Which of 9 crystals of two elements reaches a band gap of 9.366 eV, within 0.060 eV, is settled by calculation. With B3LYP in PySCF, the candidates are treated one at a time. A word on the structures: they were relaxed with r2SCAN+D3(BJ) before the calculations reported here.

For every candidate the mean atomic mass is already known, and the table below lists it.

\begin{tabular}{lr}
\hline
candidate & mean atomic mass (u) \\
\hline
Sb2Te3 (R-3m) & 125.3 \\
HgS (P3\_221) & 116.3 \\
HfSe2 (CdI2 type) & 112.1 \\
HfS2 (CdI2 type) & 80.9 \\
HfS2 (P2\_1/m) & 80.9 \\
HCl (Cmc2\_1) & 18.2 \\
Bi2Te3 (R-3m) & 160.2 \\
ZrSe2 (CdI2 type) & 83.1 \\
ZrSe2 (P4\_2/nmc) & 83.1 \\
\hline
\end{tabular}

In earlier results for crystals of two elements, the crystals whose mean atomic mass is higher mostly have a band gap that is smaller. This trend guides the choice.

Starting with Bi2Te3, we find a band gap of 1.239 eV. The value falls short, so we pick HCl, whose mean atomic mass is lower at 18.2 u. It yields 9.367 eV. This crystal is therefore the one we were looking for.